The target was a minimum direct gap of 1.55 eV, within 0.07 eV, among 15 crystals of space group Pm. Calculations used vdW-DF-C09 in SIESTA, one candidate at a time. The volume per atom of each candidate was known from earlier calculations and is listed below.

| candidate | volume per atom (Å³) |
|---|---|
| TaNbO5 | 13.9 |
| TaNb2VO10 | 13.4 |
| Sn4Se3S | 25.9 |
| Ta3VO10 | 13.4 |
| MoTeSe | 23.0 |
| ScNbP2I2 | 26.9 |
| BaSrTi2O6 | 12.3 |
| TaNb2PO10 | 13.0 |
| Ge5SnN8 | 13.1 |
| Zn2CdSnO4 | 13.5 |
| ScSb3Te5Se | 30.9 |
| TaNb2SbO10 | 14.1 |
| SiGe5N8 | 12.3 |
| Ge4Se3S | 22.2 |
| ScNbP2Br2 | 22.8 |

The choice of candidates followed a trend seen in earlier results for crystals of space group Pm: where the volume per atom was larger, the minimum direct gap was mostly smaller. Candidate 1, ScNbP2Br2, gave a minimum direct gap of 0.83 eV. The result lay below the target. The next candidate, TaNb2SbO10, had a smaller volume per atom (14.1 Å³) and gave 1.56 eV. The match was found here, after two runs.